To determine which of 12 crystals that contain germanium has a band gap of 0.87 eV (tolerance 0.10 eV), successive G0W0@PBE calculations were performed in VASP, one candidate at a time. The structures were not relaxed in this step but had already been optimised with PBEsol.

Below, the candidates are listed together with their previously known mean atomic mass.

| candidate | structure | mean atomic mass (u) |
|---|---|---|
| GePbSeS | Pmc2_1 | 98 |
| Ge3SnO8 | P2 | 39 |
| GeC | zinc blende | 42 |
| Si4GeSn | I-4m2 | 51 |
| SiGe | Ama2 | 50 |
| SiGeSn2O8 | Cmmm | 39 |
| ScAuGe | half-Heusler | 105 |
| Ge3SnTe4 | Cm | 106 |
| Ti3GeO8 | P2/m | 29 |
| TiGeO3 | P4mm | 34 |
| GeSnSe2S2 | C2 | 69 |
| HfTi2GeO8 | Pmm2 | 40 |

For crystals that contain germanium, previous calculations indicate that those with a higher mean atomic mass mostly have a smaller band gap, and the next candidate was chosen on this basis.

1. The first candidate, GeSnSe2S2, gave a band gap of 2.61 eV.
2. The result lies above the target. The next candidate, Ge3SnTe4, has a higher mean atomic mass (106 u) and gave 0.35 eV.
3. Joining the last two results by a straight line gives a mean atomic mass of approximately 97 u for the target. The candidate nearest to this, GePbSeS (98 u), returned 0.86 eV.

The search therefore converged on GePbSeS, which gave 0.86 eV, after three runs.